The aim is to find which of 12 crystals that contain arsenic has a Debye temperature of 389.37 K to within 10.00 K. Candidates are taken one at a time and calculated with PBEsol in VASP. For each candidate, the volume per atom from earlier calculations is listed here.

```
candidate              volume per atom (Å³)
Rb2Ca2SbAs (P4mm)                    36.952
AlInAs2 (P-4m2)                      25.385
TaAs (NiAs type)                     16.978
Li2Be2SbAs (P-6m2)                   17.017
AlBAsN (R3m)                         12.383
FeAs2 (Pnnm)                         14.704
Be2SiSnAs4 (I-4)                     20.358
Be2SiSnSb3As (P1)                    24.453
ZnSiSbAs (I2_12_12_1)                24.194
Ga2InAsP2 (I-4m2)                    22.655
B6Sb5As (Cm)                         17.160
Al3AsP2 (P-4m2)                      21.252
```

In crystals that contain arsenic, as earlier results show, the Debye temperature mostly decreases as the volume per atom becomes larger. This served as our guide in the search.

First we calculate Be2SiSnSb3As and obtain 306.86 K. The last result falls short, so we go to Be2SiSnAs4, where the volume per atom is smaller (20.358 Å³). The calculation gives 387.02 K. This crystal therefore meets the requirement, which completes the search after two runs.